### Search over the thickness of a film with (001) faces for a target minimum direct gap of BaH2 (Pnma)

For BaH2 (Pnma), the thickness of a film with (001) faces was varied to bring the minimum direct gap to 2.690 eV, within 0.005 eV. Each run was a PBEsol calculation in GPAW. We were able to run the calculations at 3.9, 7.8, 11.6 and 15.5 Å and at no other settings.

The search began at 7.8 Å, with a result of 2.677 eV.

The value was below the target. Since one run could not show the direction, a second run was made at 15.5 Å, which gave 2.691 eV. As this was close enough to 2.690 eV, the search was finished.